### Finding the biaxial strain in the (0001) plane at which HfN (NiAs type) has a desired density

To establish the biaxial strain in the (0001) plane at which the density of HfN (NiAs type) equaled 13.763 g/cm³ to within 0.060 g/cm³, a series of PBEsol calculations was run in VASP. Only the settings -3, -1.5, 0, +1.5 and +3 % were available for the calculations.

At 0 %, the initial run resulted in 14.101 g/cm³.

The value obtained so far was too high. Since stretching a crystal usually lowers its density, the search moved to +3 %, which gave 13.458 g/cm³.

A straight line through the last two runs reached the target at about +1.6 %. The nearest available setting, +1.5 %, gave 13.776 g/cm³.

With this value within the tolerance, the search ended.